Objective: one of 11 films that contain indium with a work function of 4.549 eV, to within 0.050 eV. Method: PBEsol in the unnamed plane-wave code, one candidate per run. For each candidate, the mean nearest-neighbour distance is available from earlier calculations and is given in the table below.

```
candidate       crystal structure                    film  mean nearest-neighbour distance (Å)
InAgSn(010)                  Amm2                   3.5 Å                               2.7900
In3Ag2Sn2(001)                  –  7 Å, Sn at the surface                               2.9287
La2GaIn(110)               P4/mmm                  10.7 Å                               3.2210
Hf2In5(100)                P4/mbm                  15.3 Å                               2.9686
GaInP2(11-20)                R-3m                   7.5 Å                               2.4543
RbIn2Au4(101)              I4/mcm                   9.1 Å                               2.8126
In5Ag2(001)                     –  7 Å, In at the surface                               2.9231
InN(110)                rock salt                   9.9 Å                               2.2419
Ti2InNi2(100)            P4_2/mnm                  13.7 Å                               2.4889
InPb4Te5(100)              I4/mmm                   4.5 Å                               2.9948
InIrSn(110)                     –  9 Å, Sn at the surface                               2.6932
```

The selection is guided by earlier results for films that contain indium: in these, the work function mostly falls as the mean nearest-neighbour distance rises.

Initial candidate: In3Ag2Sn2(001), with 4.049 eV. The last value lies below the target. Moving to a smaller mean nearest-neighbour distance, InIrSn(110) (2.6932 Å) is calculated, and 4.532 eV is obtained. With this result, the crystal matching the target of 4.549 eV is found.